Using AM05 in VASP, we calculate the band gap of 12 crystals of space group R3 one by one until one reaches 4.21 eV within 0.20 eV. The structures come from a prior relaxation with PBE. The table lists the mean atomic mass of each candidate, which is already known.

```
candidate   mean atomic mass (u)
Mn2NiSnO6                   38.3
Ni4Si3Ge                    49.0
ZnCdSn2O6                   51.1
Na2TaNbO6                   41.6
LaAl2GaO6                   35.9
Ni4SiGe3                    60.1
AlFeBi2O6                   59.7
MgZnSi2O6                   24.2
LaGaIn2O6                   53.4
Mn2CdSnO6                   43.7
MgZnSiGeO6                  28.6
LiTa2HO6                    46.6
```

Among crystals of space group R3, a higher mean atomic mass mostly goes with a smaller band gap, according to earlier results. The search uses this to pick the next candidate. For ZnCdSn2O6, the first candidate, we obtain a band gap of 1.10 eV. The result falls short of the target. We therefore pick MgZnSiGeO6, whose mean atomic mass is lower at 28.6 u, and obtain 3.40 eV. The value falls short, so we move to MgZnSi2O6, with a lower mean atomic mass of 24.2 u. It returns 4.34 eV. It is the crystal the search is after, so no further candidate is checked.